Which of 11 crystals that contain titanium has a bulk modulus of 122.88 GPa, within 6.00 GPa? I calculated the bulk modulus with PET-OMat-S in UPET, one candidate at a time. Earlier calculations already give the formation energy of each candidate, and I have collected them in the table below.

| candidate | structure | formation energy (eV/atom) |
|---|---|---|
| Ti2Ta | cubic Laves | 0.19 |
| TiNb7N8 | P2/m | −1.03 |
| ZrHf6TiN8 | Fm-3m | −1.80 |
| ZrTi6PtSi8 | Pm | −0.69 |
| Ti2CoSi | F-43m | −0.37 |
| Ti3TaSi4 | Pmmm | −0.46 |
| TiNbV2N4 | P3m1 | −1.17 |
| HfTiNbN3 | P3m1 | −1.51 |
| TiTaCuRu | P4mm | −0.26 |
| TiVCr4C4 | C2/m | −0.30 |
| ZrTi3Si4Ge4 | C222 | −0.47 |

For crystals that contain titanium, earlier results show a clear tendency: a higher formation energy mostly comes with a lower bulk modulus. I let this guide the choice.

1. The first candidate is TiVCr4C4, and its bulk modulus comes out as 203.51 GPa.
2. That is too high, so next comes a crystal with a higher formation energy: Ti2Ta, with 0.19 eV/atom. It gives 117.50 GPa.

This crystal fits the target of 122.88 GPa, and I stopped there after two runs.